Question: at which share of Se replaced by S does the formation energy of AlGaIn2Se6 (R3) reach -0.65 eV/atom, within 0.01 eV/atom? Calculations with PBE in GPAW are used to answer it. Runs are possible only at the following settings: 0, 33.3, 50, 83.3 and 100 %.

The first run, at 83.3 %, gives -0.63 eV/atom. The result exceeds the target, and one run gives no direction. The second run, at 100 %, yields -0.65 eV/atom. This is within the tolerance of the target, and the search stops after two runs.